At which strain along [0001] under uniaxial stress does the transverse strain of GePb2C (R3m) reach 0.374 %, within 0.040 %? Calculations with r2SCAN in VASP answer this. The available settings are -1.5, -0.75, +0.75 and +1.5 %. No others can be used.

At +1.5 %, the first run yields −0.389 %. A value that is too low calls for a change of setting. Since a crystal that is stretched in one direction usually shrinks across it, the change went toward −0.75 %. This gave 0.194 %. By a linear estimate from the last two runs, the target lies near −1.44 %. The closest setting is −1.5 %. Its result is 0.395 %. This meets the target of 0.374 % within the tolerance. The search ends after three runs.